At what pressure does the lattice parameter a of Nb (bcc) come to 3.226 Å, within 0.004 Å? This is settled by calculations with CP2K using PBE. Only the settings 0, 5, 10 and 15 GPa are accessible to the calculations, which restricts the comparison to these points.

At 0 GPa, the initial calculation yields 3.309 Å. The result so far was too high, and since pressure usually shortens the lattice parameters, the next run used 5 GPa, which gave 3.279 Å. The last two results, joined by a straight line, point to a setting of about 13.8 GPa. The nearest one, 15 GPa, gives 3.227 Å. As this result falls within the tolerance around the target of 3.226 Å, the search stopped at this point.